## Films that contain antimony screened by ionisation energy

Among 14 films that contain antimony, one with an ionisation energy of 5.289 eV, within 0.040 eV, was sought. Each candidate was calculated in turn with PBEsol in Quantum ESPRESSO 7.5.

Values of the mean nearest-neighbour distance were available from earlier calculations for all candidates. They are collected in the table below.

```
candidate            crystal structure                     film  mean nearest-neighbour distance (Å)
Si15Sb2N18(0001)                     –   7 Å, Sb at the surface                                1.794
NaSbO3(11-20)                      R-3                   10.7 Å                                2.043
Ga5Sb2As2P(11-20)                  R3m                    8.2 Å                                2.452
AlSb(110)                  zinc blende                   17.5 Å                                2.656
Ga2In2SbAsN2(11-20)                  –   7 Å, Sb at the surface                                2.168
KSbO2(001)                        C2/c                    6.9 Å                                2.145
Rb3Sb(0001)                   P6_3/mmc                   22.3 Å                                3.667
In3SbP2(11-20)                    P3m1                    4.3 Å                                2.539
In3SbAs2(110)                        –  13 Å, Sb at the surface                                2.640
GaInSbAs(11-20)                    R3m                    6.5 Å                                2.541
In2SbP(110)                          –   8 Å, Sb at the surface                                2.570
GaInSbN(11-20)                    P3m1                    7.7 Å                                2.133
IrSbTe(100)                     Pca2_1                   12.8 Å                                2.596
TlSn2SbO6(010)                    Amm2                    8.6 Å                                2.051
```

In earlier results for films that contain antimony, those with a larger mean nearest-neighbour distance mostly had a lower ionisation energy, and this trend guided the search.

First, AlSb(110) was calculated, giving 4.853 eV. This was too low, so a crystal with a smaller mean nearest-neighbour distance came next: In3SbP2(11-20), with a mean nearest-neighbour distance of 2.539 Å. It gave 5.176 eV. The value fell short of the target, so the search moved to a smaller mean nearest-neighbour distance, taking Ga5Sb2As2P(11-20) (2.452 Å). It gave 4.818 eV. Against expectation from the mean nearest-neighbour distance, the result for Ga5Sb2As2P(11-20) moved away from the target. The search continued with other candidates. To raise the value, a smaller mean nearest-neighbour distance was needed. Ga2In2SbAsN2(11-20), with a mean nearest-neighbour distance of 2.168 Å, came next and gave 4.412 eV. Contrary to the rule of thumb, Ga2In2SbAsN2(11-20) took the value further from the target. The mean nearest-neighbour distance alone did not decide the outcome, and the search went on. Since the value was too low, Si15Sb2N18(0001) was calculated next, as its mean nearest-neighbour distance of 1.794 Å was smaller. The result was 5.259 eV. This crystal satisfied the target within the tolerance, and no further candidates were checked.